**Finding the share of Hf replaced by Zr at which HfN (rock salt) has the desired lattice parameter a**

Calculations with PBEsol, run in VASP, are used to find the share of Hf replaced by Zr that gives HfN (rock salt) a lattice parameter a of 4.538 Å within 0.003 Å. Runs may be made at 0, 25, 50, 75 and 100 %. No other settings are possible.

The search begins at 25 %, with a result of 4.507 Å. This is too low. One run does not show which direction to take, so a second run is made at 0 %. It gives 4.491 Å. By a linear estimate from the last two runs, the target lies near 73 %. The closest available setting, 75 %, gives 4.539 Å. This is within the tolerance, and the search ends here.